Which of 12 bismuth-doped crystals has a change in volume per atom of 10.248 %, within 0.200 %? We calculated the change in volume per atom with MACE-MPA-0+D3(BJ) in MACE 0.3.16, one candidate at a time. Values of the distance to the site's neighbours from earlier calculations are collected for all candidates in the following table.

| candidate | crystal structure | defect | mean distance to neighbours (Å) |
|---|---|---|---|
| GeSn3O8 | Pmmm | Bi-doped, cell of 24 atoms | 2.190 |
| Mg2SeS | P3m1 | Bi-doped, cell of 32 atoms | 2.727 |
| CdSnP2 | I-42d | Bi-doped, cell of 32 atoms | 2.683 |
| Zn3CdS4 | P-43m | Bi-doped, cell of 32 atoms | 2.687 |
| PtSnS4 | P3m1 | Bi-doped, cell of 36 atoms | 2.728 |
| ZrSeS | P3m1 | Bi-doped, cell of 27 atoms | 3.107 |
| Sb2Te2S | P1 | Bi-doped, cell of 30 atoms | 2.794 |
| SiO2 | P4_2/mnm | Bi-doped, cell of 24 atoms | 2.078 |
| Sr2HfTiO6 | I4/m | Bi-doped, cell of 40 atoms | 2.208 |
| CdTe | zinc blende | Bi-doped, cell of 32 atoms | 2.823 |
| SiC | R3m | Bi-doped, +2% biaxial strain in the (111) plane, cell of 32 atoms | 2.193 |
| TiO2 | Pbcn | Bi-doped, cell of 24 atoms | 2.214 |

Earlier results establish a tendency within bismuth-doped crystals: those with a larger distance to the site's neighbours mostly have a smaller change in volume per atom. The candidates were chosen with this in mind. We began with Bi-doped Sb2Te2S, for which the change in volume per atom is 0.804 %. Since the result is too low, Bi-doped SiO2, whose distance to the site's neighbours is smaller at 2.078 Å, was calculated next, giving 10.207 %. With the tolerance met, this crystal is identified as the one sought.